### Finding the biaxial strain in the (11-20) plane at which CdZnS2 (P3m1) reaches a target mean nearest-neighbour distance

Calculations with PBE in CP2K 2026.2 were used to determine the biaxial strain in the (11-20) plane at which CdZnS2 (P3m1) attains a mean nearest-neighbour distance of 2.3899 Å, within 0.0010 Å. Only the settings -3, -2, -1 and 0 % are accessible in the present set of runs.

A first calculation at 0 % results in 2.4164 Å.

At this stage the result was too high. It is known that stretching a crystal usually moves its atoms apart, so −2 % was chosen next, giving 2.3997 Å.

At −3 %, the setting closest to the linear estimate of −3.2 %, the result is 2.3893 Å.

The result agrees with the target of 2.3899 Å within the tolerance, so the search stopped here.